The target is a lattice parameter c of 6.8359 Å for Si2GeSn (P3m1), with a tolerance of 0.0020 Å. The setting to be varied is the share of Si replaced by Ga. All runs use MACE-MPA-0 in MACE. Calculations are available only at the following settings: 0, 5.56, 12.5 and 25 %.

The search starts at 25 %, which gives 6.8532 Å.

The value from the first run is too high. That run used the outermost setting, so nothing lies further in that direction. We therefore turn to 12.5 %, and obtain 6.8353 Å. The result is close enough to 6.8359 Å. The search is complete after two runs.